**A search of crystals of space group I4/mcm for a target density of states near the Fermi level**

In this example we ask which of 12 crystals of space group I4/mcm has a density of states near the Fermi level of 0.400 states/eV per atom, within 0.020 states/eV per atom. The density of states near the Fermi level is calculated for one candidate at a time, using LAK in VASP. The geometry of each crystal was fixed in advance by a relaxation with PBEsol. The table below gives the mean atomic mass of each candidate, which is known in advance.

| candidate | mean atomic mass (u) |
|---|---|
| Nb2B | 66 |
| Ta2Si | 130 |
| Ta2Be | 124 |
| Fe2B | 41 |
| MnSn2 | 97 |
| SrRuO3 | 47 |
| RuPbO3 | 71 |
| RuSn2 | 113 |
| Ta2Ni | 140 |
| Zr2Fe | 79 |
| CuGe2 | 70 |
| Ta2B | 124 |

Earlier results for crystals of space group I4/mcm show that those with a higher mean atomic mass mostly have a higher density of states near the Fermi level. We use this trend to guide our choice.

We begin with Zr2Fe. Its density of states near the Fermi level comes out as 0.773 states/eV per atom.

Because this is too high, the next run is for Fe2B, a crystal with a lower mean atomic mass (41 u). It yields 0.411 states/eV per atom.

Its value matches the target of 0.400 states/eV per atom within the tolerance, so this crystal is the one we sought.